Here is how I searched 12 crystals that contain aluminium for an elastic constant C11 of 239.28 GPa, to within 10.00 GPa. Each candidate was calculated separately with PET-OMAD-S in UPET 0.3.1. Earlier calculations give the formation energy for each candidate, as follows:

| candidate | formation energy (eV/atom) |
|---|---|
| InAlSb2 (R3m) | -0.084 |
| AlIn4BP6 (P3m1) | -0.069 |
| Y2Al2GaN5 (R3m) | -1.120 |
| Al4AsP3 (P-43m) | -0.530 |
| AlInHgSe4 (I-4) | -0.551 |
| Ti3AlN4 (P3m1) | -1.479 |
| ScAl2N3 (I-4m2) | -1.493 |
| Al2HgTe4 (P-42m) | -0.326 |
| ScAl2InN4 (P4mm) | -1.037 |
| NbAl2Ru (I-4m2) | -0.355 |
| Al3Sb2As (I-4m2) | -0.200 |
| ZrHfAl4C5 (R3m) | -0.413 |

The choice was guided by earlier results on crystals that contain aluminium: those with a higher formation energy mostly have a lower elastic constant C11.

For ZrHfAl4C5, my first calculation, I got 364.79 GPa. That was too high. I tried AlIn4BP6 next, with a formation energy of -0.069 eV/atom, which is higher, and found 101.09 GPa. A linear estimate from the two latest results gives a formation energy near -0.249 eV/atom. I picked Al3Sb2As, whose formation energy of -0.200 eV/atom is closest, and found 99.90 GPa. The result for Al3Sb2As moved away from the target, against the rule of thumb, so the formation energy clearly isn't all that counts. I carried on with the search. As the last result was too low, the search moved to a lower formation energy and took NbAl2Ru (-0.355 eV/atom), giving 233.57 GPa. So this is the crystal I was looking for, and I stopped after four runs.